Selecting crystals that contain lead by Young's modulus

The Young's modulus of 15 crystals that contain lead is calculated one by one with PET-OMat-S in UPET until one comes to 102.2 GPa within 7.0 GPa. The following values of mean nearest-neighbour distance come from earlier calculations on the candidates.

| candidate | mean nearest-neighbour distance (Å) |
|---|---|
| MoPb2 (P6_222) | 2.99 |
| Si3Ge4Pb (P3m1) | 2.47 |
| CaTi2PbO6 (Pmm2) | 1.97 |
| Cd2GePbO6 (R3) | 2.03 |
| Nb6SiPb (Pm-3) | 2.62 |
| Ti6GaPb (P-6m2) | 2.89 |
| TaSnPbC (P3m1) | 2.33 |
| GePbCl4 (R-3m) | 2.88 |
| TaPb2BiO6 (C2/m) | 2.15 |
| Si4PbC5 (R3m) | 1.91 |
| Si4GePbN8 (Pm) | 1.78 |
| Ca2Sn2Pb3Sb (P-4m2) | 3.43 |
| Cr2PbAs2H2O10 (C2/m) | 1.63 |
| Ge5SnPb4 (Imm2) | 2.75 |
| Cs4Sn3PbI12 (Pm) | 3.33 |

Among crystals that contain lead, a larger mean nearest-neighbour distance has mostly gone with a lower Young's modulus in earlier results. The choice of the next candidate relies on this, within crystals that contain lead only.

The search begins with Ca2Sn2Pb3Sb, whose Young's modulus comes out at 35.4 GPa. This is too low, so a crystal with a smaller mean nearest-neighbour distance is next: Ti6GaPb, with 2.89 Å. It gives 95.1 GPa. By linear estimate from the last two results, the target lies near a mean nearest-neighbour distance of 2.83 Å. The closest remaining candidate, GePbCl4 at 2.88 Å, gives 19.3 GPa. GePbCl4 does not follow the rule of thumb, and the mean nearest-neighbour distance evidently is not all that matters. The search goes on. The next candidate, TaSnPbC, has a smaller mean nearest-neighbour distance of 2.33 Å and gives 35.9 GPa. Below target, so a smaller mean nearest-neighbour distance is needed. Si4PbC5, at 1.91 Å, gives 316.3 GPa. A straight line through the last two results puts the target at a mean nearest-neighbour distance of about 2.23 Å. TaPb2BiO6 comes nearest among those left (2.15 Å) and gives 106.0 GPa. The value lies within the tolerance, so this crystal is the answer to the search.